**Which share of Cd replaced by Hg puts the formation energy of ZnCd2Te3 (Cc) where we want it**

To find the share of Cd replaced by Hg that brings the formation energy of ZnCd2Te3 (Cc) to −0.558 eV/atom (within 0.010 eV/atom), I ran a series of PET-MAD-S 1.6 calculations with UPET 0.3.1. The choice is limited to 0, 25, 50, 75 and 100 %, so any answer has to be one of those.

A first calculation at 0 % comes out at −0.584 eV/atom. Since the opening run sat at an extreme of the available settings and fell short, there is only one direction left to go. The next choice is therefore 25 %, which gives −0.522 eV/atom. Neither 0 % nor 25 % is within the tolerance, although the target of −0.558 eV/atom sits between their results and no setting lies between them. The closest result belongs to 0 %: −0.584 eV/atom. A linear estimate places the target at about 10 %.